## A set Young's modulus sought among crystals of space group Cmmm

Task: find which of 10 crystals of space group Cmmm had a Young's modulus of 141.39 GPa, within 7.00 GPa. The Young's modulus was calculated with MACE-MPA-0 in MACE, one candidate at a time. Values of volume per atom from earlier calculations, one per candidate:

```
candidate   volume per atom (Å³)
TaAlO4                      10.6
Fe5CuPt2                    13.1
ScTaO4                      12.2
AlMo                        15.3
LaGaInNi                    22.2
Ba2SrSn3O9                  14.4
ZrW                         18.8
TaNbW4                      16.7
Hf3TiB4                     13.7
AlGaFe4B4                    8.8
```

For crystals of space group Cmmm, earlier results showed volume per atom and Young's modulus moving in opposite directions: where the volume per atom was larger, the Young's modulus was mostly lower. The candidates were chosen accordingly.

A first calculation on ScTaO4 gave a Young's modulus of 232.35 GPa.

Too high, so a crystal with a larger volume per atom was taken next: TaNbW4 (volume per atom 16.7 Å³). It gave 307.78 GPa.

For TaNbW4, the result moved away from the target, against the expected trend. The volume per atom alone did not settle it. The search was continued. Since the value was too high, the next candidate needed a larger volume per atom. LaGaInNi, at 22.2 Å³, was run and gave 89.70 GPa.

Result too low. Moved to a smaller volume per atom with ZrW (18.8 Å³): 141.89 GPa.

That matched the target of 141.39 GPa within the tolerance, and the search among crystals stopped here.